Finding the biaxial strain in the (0001) plane that gives TiMnO3 (R3c) a set band gap

Using r2SCAN in VASP, we searched for the biaxial strain in the (0001) plane giving a band gap of 1.49 eV for TiMnO3 (R3c), to within 0.01 eV. Only the settings -2.4, -1.6, -0.8 and 0 % were accessible to the calculations.

The search began at 0 %, with a result of 1.62 eV.

With the first run at one end of the range and its value too high, the remaining settings all lay on one side. We ran -1.6 % next and obtained 1.49 eV. The value was within the tolerance, which ended the search.